Identification of a crystal with a prescribed defect formation energy among point defects in crystals that contain aluminium

Among 14 point defects in crystals that contain aluminium, the one with a defect formation energy of 5.2 eV, within 0.3 eV, is sought. The defect formation energy is calculated for one candidate at a time with MACE-MPA-0+D3(BJ) in MACE. Earlier calculations provide the outward shift of the neighbours of every candidate, as summarised in the table below.

| candidate | crystal structure | defect | mean outward shift of neighbours (Å) |
|---|---|---|---|
| Al2GaInO6 | R3 | Ga-on-Al antisite (site 2 of 2), cell of 40 atoms | 0.1 |
| Ga3AlAs4 | P3m1 | Al vacancy, cell of 31 atoms | −0.2 |
| Al4SiO8 | C2/m | O vacancy (next to 4 Al), cell of 25 atoms | −0.1 |
| AlBN2 | Cm | B vacancy (site 2 of 3), cell of 35 atoms | 0.2 |
| Al3GaIn2N6 | Cm | Ga-on-In antisite (site 1 of 2), cell of 36 atoms | −0.2 |
| Al2In2SbAs3 | R3m | In-on-Sb antisite, cell of 32 atoms | 0.0 |
| Al5GaAs6 | Pmm2 | Al vacancy (site 3 of 3), cell of 23 atoms | 0.2 |
| Al4SbAs3 | P3m1 | Al vacancy (site 1 of 4), cell of 31 atoms | −0.2 |
| BaLaAlO4 | I4mm | Ba vacancy, cell of 34 atoms | 0.1 |
| AlInCdTe4 | I-4 | Cd vacancy, cell of 34 atoms | −0.3 |
| Al2GaInSb4 | Pmm2 | Sb vacancy (next to 2 Al and 2 In), cell of 31 atoms | −0.6 |
| Sc3AlInN5 | Imm2 | Sc vacancy (site 1 of 3), cell of 29 atoms | 0.1 |
| GaAlP2 | R3m | P vacancy (next to 3 Al and 1 Ga), cell of 27 atoms | −0.4 |
| Sc3AlN4 | C2/m | N vacancy (next to 2 Al and 4 Sc), cell of 31 atoms | 0.1 |

Earlier results for point defects in crystals that contain aluminium show that those with a larger outward shift of the neighbours mostly have a higher defect formation energy. This was used to guide the choice of candidates. The first candidate is the Ga-on-In antisite in Al3GaIn2N6, for which a defect formation energy of −1.4 eV is obtained. With the result below the target, the B vacancy in AlBN2 is selected next for its larger outward shift of the neighbours of 0.2 Å. This yields 5.2 eV. This is within the tolerance of the target, 5.2 eV, and this crystal is therefore identified as the one sought. The search ended after two runs.